The aim is to establish, by PBEsol calculations in GPAW 26.7.0, the biaxial strain in the (010) plane at which the density of ScTaO4 (Pc) equals 7.29 g/cm³ to within 0.02 g/cm³. Only the settings -2, -1, 0, +1 and +2 % are available for calculation.

At -2 % the result is 7.68 g/cm³. Because stretching a crystal usually lowers its density, a value that is too high points towards 0 %. That setting is run next and yields 7.48 g/cm³. The last two runs, joined by a straight line, point to about +1.9 %. The run at +2 %, the nearest available, gives 7.29 g/cm³. That is close enough to the target, and the search stops at this point.